A wanted volume per atom among crystals that contain nitrogen: search notes

I look among 11 crystals that contain nitrogen for one with a volume per atom of 16.85 Å³, to within 0.90 Å³. Each candidate is calculated in turn with PBE in VASP 6.6.1.

For all candidates the mean atomic mass is known beforehand, as listed here:

<table>
<tr><th>candidate</th><th>structure</th><th>mean atomic mass (u)</th></tr>
<tr><td>ScAl3N4</td><td>P4/mmm</td><td>22.74</td></tr>
<tr><td>MgSi3N2</td><td>R-3m</td><td>22.76</td></tr>
<tr><td>AlN</td><td>Cmm2</td><td>20.49</td></tr>
<tr><td>B3N2Cl</td><td>P-4m2</td><td>15.98</td></tr>
<tr><td>Zr2MnN2</td><td>I4/mmm</td><td>53.08</td></tr>
<tr><td>SiBN</td><td>P4/mmm</td><td>17.63</td></tr>
<tr><td>Mg3Si2N</td><td>P-4m2</td><td>23.85</td></tr>
<tr><td>Na7N3</td><td>R-3m</td><td>20.30</td></tr>
<tr><td>ScAl3N4</td><td>Cmc2_1</td><td>22.74</td></tr>
<tr><td>ScSb2N3</td><td>P4/mmm</td><td>55.08</td></tr>
<tr><td>BaTlN</td><td>Amm2</td><td>118.57</td></tr>
</table>

In earlier results for crystals that contain nitrogen, mean atomic masses and volumes per atom mostly rise together, a higher mean atomic mass with a larger volume per atom. That guides which candidate I try.

1. I start with Zr2MnN2: 12.43 Å³.
2. That is below the target. I move to a higher mean atomic mass and take ScSb2N3 (55.08 u), which gives 16.55 Å³.

This crystal meets the target of 16.85 Å³, and the search is over.